**Which of the sheets that contain selenium came closest to the wanted electron affinity**

Which of 16 sheets that contain selenium had an electron affinity of 5.018 eV, within 0.070 eV? To find out, we calculated the electron affinity of one candidate at a time, using r2SCAN in VASP 6.6.1. As a first step, done beforehand, the crystal structures had been relaxed with PBE+D3(BJ). The band gap of each candidate was already known from earlier calculations. We listed these values in the table below.

| candidate | form | band gap (eV) |
|---|---|---|
| WMoSe4 | single layer | 1.65 |
| Hf2TiSe6 | single layer | 0.22 |
| GeSn2Se6 | 2 layers | 0.61 |
| WSe2 | 4 layers | 1.14 |
| TiSn2Se6 | single layer | 0.00 |
| Mo2SeS3 | 2 layers | 1.35 |
| Hf3Se2S4 | single layer | 1.16 |
| Bi2Sb4Te6Se3 | single layer | 1.00 |
| SnSe2 | 2 layers | 0.94 |
| Pt5Se8S2 | single layer | 1.54 |
| Bi2Te2Se | parallel, Te over Se | 0.71 |
| BiSb3Te2Se4 | single layer | 1.16 |
| MoSeS | single layer | 1.78 |
| ZrSe2 | 5 layers | 0.50 |
| Zr2Hf2Se3S5 | single layer | 0.93 |
| HfSe2 | 2 layers | 0.75 |

We used a trend seen in earlier results for sheets that contain selenium: those with a larger band gap mostly had a smaller electron affinity. This guided which candidate we picked.

We began with GeSn2Se6 and obtained an electron affinity of 5.500 eV.

The result was above the target. We therefore picked Bi2Sb4Te6Se3, with a larger band gap of 1.00 eV, and got 4.231 eV.

We drew a straight line through the last two results. It reached the target at a band gap of about 0.76 eV, so we took HfSe2, the closest remaining candidate at 0.75 eV. It gave 5.033 eV.

This was the crystal we had been looking for, so the search stopped here.